For ZnIn2Se4 (I-42m), the share of Se replaced by Te is sought at which the lattice parameter a comes to 6.070 Å, with a tolerance of 0.020 Å. Each run uses r2SCAN as implemented in VASP 6.6.1. The available runs are restricted to the settings 0, 25, 50, 75 and 100 %.

The initial run is made at 25 % and gives 5.928 Å.

This is below the target, and a single run does not show in which direction to move. A second run is therefore made at 50 %. It gives 6.067 Å. The value is within the tolerance of the target, so the search stops here, after two runs in total.